**Finding a target band gap in crystals of space group Cmc2_1**

This search covers 9 crystals of space group Cmc2_1. The target is a band gap of 2.756 eV, within 0.200 eV, and each candidate gets its own PBE run in SIESTA. We already have the mean nearest-neighbour distance of every candidate from earlier calculations. The table shows them.

```json
[
  {"candidate": "Zn2CdS3", "mean nearest-neighbour distance (Å)": 2.41},
  {"candidate": "Sc2HfO5", "mean nearest-neighbour distance (Å)": 2.05},
  {"candidate": "CoPt3Si4", "mean nearest-neighbour distance (Å)": 2.37},
  {"candidate": "MgSn2O3", "mean nearest-neighbour distance (Å)": 2.11},
  {"candidate": "Sc2SiO5", "mean nearest-neighbour distance (Å)": 1.87},
  {"candidate": "LaSbO4", "mean nearest-neighbour distance (Å)": 2.09},
  {"candidate": "Y3ScO6", "mean nearest-neighbour distance (Å)": 2.14},
  {"candidate": "PdPt2Te3", "mean nearest-neighbour distance (Å)": 2.82},
  {"candidate": "LaAsO4", "mean nearest-neighbour distance (Å)": 1.93}
]
```

Earlier results show a trend for crystals of space group Cmc2_1. A larger mean nearest-neighbour distance usually comes with a smaller band gap. We choose candidates with this in mind.

1. The first candidate is Sc2HfO5. Its band gap comes out as 4.584 eV.
2. Too high. Next is CoPt3Si4, whose mean nearest-neighbour distance is larger, at 2.37 Å. The result is 0.000 eV.
3. The linear estimate is a mean nearest-neighbour distance of about 2.18 Å. The closest remaining candidate is Y3ScO6, at 2.14 Å, which gives 3.831 eV.

The search ends without a match. The results so far and the search rule point to a mean nearest-neighbour distance between 2.14 Å and 2.37 Å. No untried candidate lies in that range. The closest result was for Y3ScO6, at 3.831 eV.